Search over pressure for a set lattice parameter a in Si6SnC7 (R3m)

Target: a lattice parameter a of 3.159 Å for Si6SnC7 (R3m), within 0.002 Å. The setting varied is pressure, and each run uses GFN1-xTB in tblite. Only the following settings can be calculated: 0, 2, 4 and 8 GPa.

The search starts at 0 GPa, which gives 3.180 Å.

With the result too high and given that pressure usually shortens the lattice parameters, the search moves to 4 GPa: 3.160 Å. That meets the target of 3.159 Å within the tolerance, and the search stops after two runs.